# On the biaxial strain in the (110) plane required for a prescribed volume per atom of CdZnS2 (P-4m2)

Using LAMMPS 22 Jul 2025 at the Stillinger-Weber level, we search for the biaxial strain in the (110) plane at which the volume per atom of CdZnS2 (P-4m2) equals 21.98 Å³ within 0.04 Å³. In the present work, only the settings -1.6, -0.8, 0, +0.8 and +1.6 % were accessible to calculation.

The first run, at 0 %, gives 22.15 Å³.
The value obtained so far is too high. Since stretching a crystal usually gives it more volume, the next run used -0.8 %, which gave 21.97 Å³.
With this result inside the tolerance, the search is complete after two runs in total.